Target: a mean nearest-neighbour distance of 2.2505 Å for BaSrZr2O6 (P4/mmm), within 0.0005 Å. Setting to vary: shear strain between [100] and [001]. Each value is calculated with rigid-ion Morse in LAMMPS 22 Jul 2025. The available settings are 0, +1.8, +3.6 and +5.4 %. No other values can be run.

First run: 0 %. Result: 2.2601 Å. The first run used the setting at one end of the range, and its value came out too high. Only settings on one side remain, so +1.8 % is next. It gives 2.2578 Å. The direction is right, so we keep going. At +3.6 %, the result is 2.2542 Å. The last two runs define a straight line. It meets the target at roughly +5.4 %. At +5.4 %, the nearest setting, we get 2.2506 Å. The tolerance is met, and no further run is needed.